## W4SeS7 (P3m1): adjusting the strain along [11-20] under uniaxial stress to obtain a set minimum direct gap

The question was at which strain along [11-20] under uniaxial stress W4SeS7 (P3m1) would have a minimum direct gap of 1.46 eV, to within 0.01 eV. Calculations with rev-vdW-DF2 in VASP were used to answer it. Runs were possible only at the settings -3, -2, -1 and 0 %, so the calculations were limited to these values.

At −1 %, the first calculation gave 1.40 eV.

The value was below the target. Since one run could not show the direction, a second run was made at 0 %, which gave 1.34 eV.

A straight line through the last two runs reached the target at about −2.0 %. The nearest available setting was −2 %, which gave 1.47 eV.

Since this lay within the tolerance, no further runs were needed, and three runs had been made in total.

The runs were recorded in the table below in the same order as they were made.

| strain (%) | minimum direct gap (eV) |
|---|---|
| −1 | 1.40 |
| 0 | 1.34 |
| −2 | 1.47 |